The aim is to find, among 14 crystals that contain antimony, one with a minimum direct gap of 1.111 eV, within 0.100 eV. We calculate the minimum direct gap for one candidate at a time with mBJ in VASP. For the structures, we relied on a prior relaxation with PBEsol.

For each candidate, the mean atomic mass is already available:

```
candidate	structure	mean atomic mass (u)
Sr3SbN	Pm-3m	79.7
Al2SbAs	Cm	62.7
Al4SbAs3	R3m	56.8
Al3BSb4	Amm2	72.3
Ga6SbAsP4	Cm	61.6
Ge2BiSbSe5	Cm	96.8
SnSb2O6	P-31m	50.9
NaSbS2	R-3m	52.2
Al4Ga2Sb3As3	Cm	69.8
Hf2TlSbO6	Amm2	77.9
LiMg14SbO16	P4/mmm	22.7
Ga4SbAs3	Cm	78.2
ScNiSb	half-Heusler	75.1
CdSb2O6	P-31m	50.2
```

Since earlier results for crystals that contain antimony show a higher mean atomic mass mostly going with a smaller minimum direct gap, the search follows that pattern when choosing candidates. A first calculation for NaSbS2 gives a minimum direct gap of 1.837 eV. Since that is too high, we pick Al2SbAs, whose mean atomic mass is higher at 62.7 u. Its result is 1.271 eV. From the last two results, a straight line suggests a mean atomic mass of roughly 65.7 u. We try Al4Ga2Sb3As3 (69.8 u), the nearest remaining, and get 1.057 eV. This crystal is the one we were after, and the search ends.